Which of these 11 crystals that contain lead has a volume per atom of 26.9 Å³, give or take 1.0 Å³? One candidate at a time, PBE calculations in VASP answer that.

For all candidates, the mean atomic mass is known beforehand:

| candidate | structure | mean atomic mass (u) |
|---|---|---|
| NiAu3Pb2 | Pmna | 177 |
| ZnPb2Se3 | I4/mmm | 119 |
| Al2SnPbO6 | Imm2 | 48 |
| Na2PbPN | P4/mmm | 60 |
| Si4GeSnPbC5 | Pm | 48 |
| Si5Ge2PbC4 | Pmm2 | 45 |
| K2SnPbI6 | P4/mmm | 117 |
| SrTa2PbO6 | P4/mmm | 75 |
| CeSc2PbO6 | R32 | 53 |
| Hf3Co4Pb4 | Immm | 145 |
| HgPbTe2 | P3m1 | 166 |

To pick the next candidate, it helps that earlier results for crystals that contain lead show the volume per atom mostly rising with the mean atomic mass: a higher mean atomic mass tends to mean a larger volume per atom.

1. Starting with HgPbTe2, the result is 42.4 Å³.
2. Too high. Moving to a lower mean atomic mass, the next candidate is ZnPb2Se3 at 119 u, giving 27.4 Å³.

It falls within the tolerance, so the crystal has been found.